To find the strain along the line at right angles to a shortest lattice vector under uniaxial stress that gives WMoS4 (single layer) a minimum direct gap of 1.881 eV within 0.004 eV, I ran PBE calculations in PySCF 2.15.1. Before these calculations, the structures were relaxed with PBEsol, a different method. Settings other than -0.75, 0, +0.75 and +1.5 % cannot be run.

The first setting is 0 %. The result is 1.859 eV. That is too low, and one run does not show which way to go, so the second run is at +1.5 %. It gives 1.796 eV. The last two runs give a linear estimate of about -0.52 %. The next run is at -0.75 %, the nearest setting, and gives 1.882 eV. That is close enough to 1.881 eV, so no further runs are needed.